Which of 9 tin-doped crystals that contain nitrogen has a maximum gap near the Fermi level of 1.5 eV, within 0.1 eV? Calculations with PBEsol in the unnamed code answer this, one candidate at a time. The distance to the site's neighbours of each candidate is already known from earlier calculations and is listed in the following table.

```
candidate,crystal structure,defect,mean distance to neighbours (Å)
Sc2InN3,P-3m1,"Sn-doped, cell of 48 atoms",2.2376
SiN2,Pa-3,"Sn-doped, cell of 48 atoms",2.0765
InBiC3N6,R3c,"Sn-doped, cell of 44 atoms",2.3214
Al2GaInN4,P-42m,"Sn-doped, +1% biaxial strain in the (001) plane, cell of 32 atoms",2.1055
CuPN2,I-42d,"Sn-doped, cell of 40 atoms",2.0090
MgGeN2,Pna2_1,"Sn-doped, cell of 32 atoms",2.0436
PtN2,Pa-3,"Sn-doped, cell of 24 atoms",2.1571
ZnSiN2,Pna2_1,"Sn-doped, cell of 32 atoms",2.0175
YSc4InN6,Cm,"Sn-doped, cell of 24 atoms",2.2648
```

Earlier results for tin-doped crystals that contain nitrogen show that those with a larger distance to the site's neighbours mostly have a smaller maximum gap near the Fermi level. This guides the choice among the candidates. For the first candidate, Sn-doped ZnSiN2, the maximum gap near the Fermi level is found to be 2.8 eV. As the last result is too high, we move to Sn-doped PtN2, whose distance to the site's neighbours is larger at 2.1571 Å, and obtain 1.3 eV. A straight line through the last two results puts the target at a distance to the site's neighbours of about 2.1385 Å. Of the candidates left, Sn-doped Al2GaInN4 comes nearest, with 2.1055 Å, and it gives 1.5 eV. This meets the target 1.5 eV within the tolerance, and the search among the crystals concludes after three runs.